The aim of this series of runs is to find the strain along [100] under uniaxial stress at which the transverse strain of Ti3VSi4 (Pmmm) reaches -0.6 %, within 0.1 %. Each run is a PBEsol calculation in VASP 6.6.1. Calculations in this data set can be run only at -2.4, -1.2, +1.2 and +2.4 %, and no intermediate settings are available.

The search begins at +1.2 %, where the result is -0.4 %. The value so far was too high, and since a crystal that is stretched in one direction usually shrinks across it, the search moved to +2.4 %, which gave -0.9 %. No setting met the tolerance. +1.2 % and +2.4 % are neighbouring settings whose results lie on either side of the target of -0.6 %, but neither comes close enough. The closer of the two is +1.2 %, with -0.4 %, and a straight line between the two results reaches the target at about +1.7 %.